This memo describes a search among 14 crystals of three elements for a crystal whose density is 4.79 g/cm³, within 0.30 g/cm³. Each candidate is calculated in turn with optB88-vdW in SIESTA 5.4.2. The following table gives the mean atomic mass of every candidate. These values are known beforehand.

| candidate | mean atomic mass (u) |
|---|---|
| Sc4GaN5 (I4/m) | 31.96 |
| W3Se4O5 (Amm2) | 78.95 |
| AgSbF4 (R-3m) | 50.94 |
| Y2CoAg (P4/mmm) | 86.15 |
| ReTcO6 (P4/mmm) | 47.40 |
| BaPbF6 (R-3m) | 57.31 |
| BaSr3O4 (Pm-3m) | 58.02 |
| Zr3Au4Pb2 (P-62m) | 163.99 |
| CoNiPd2 (Cm) | 82.62 |
| MoSnS4 (P-6m2) | 57.15 |
| VMoN2 (R-3m) | 43.73 |
| HfFeB (P-62m) | 81.72 |
| Ge2SnN4 (I-42d) | 45.71 |
| NiAgAu2 (F-43m) | 140.13 |

Since earlier results for crystals of three elements mostly pair a higher mean atomic mass with a higher density, the mean atomic mass of each candidate serves as a guide to its density. The first candidate is Ge2SnN4, and its density comes out at 5.90 g/cm³. The result is above the target. We therefore move to a crystal with a lower mean atomic mass, namely Sc4GaN5 (31.96 u), which gives 4.72 g/cm³. Sc4GaN5 meets the target with 4.72 g/cm³, after two runs.